**Finding the pressure that gives CF4 (C2/c) a chosen band gap**

For CF4 (C2/c), the task is to locate the pressure that gives a band gap of 11.1 eV, with a tolerance of 0.1 eV. The runs are done with mBEEF in VASP. These calculations start from structures relaxed with HSE06+D3, not with the method used for the properties themselves. Runs exist for 0, 2, 4, 6 and 8 GPa and for no other settings, so the question has to be answered on this grid.

A first calculation at 2 GPa yields 10.7 eV. That is too low, and a single run does not show which way to move, so a second run follows at 6 GPa. It gives 11.3 eV. From a straight line through the two latest points, the target should lie near 4.7 GPa. The closest setting available, 4 GPa, yields 11.1 eV. With this value inside the tolerance, the search is complete after three runs.

All of the runs discussed so far are collected in the following table in the order they were carried out.

\begin{tabular}{lr}
\hline
pressure (GPa) & band gap (eV) \\
\hline
2 & 10.7 \\
6 & 11.3 \\
4 & 11.1 \\
\hline
\end{tabular}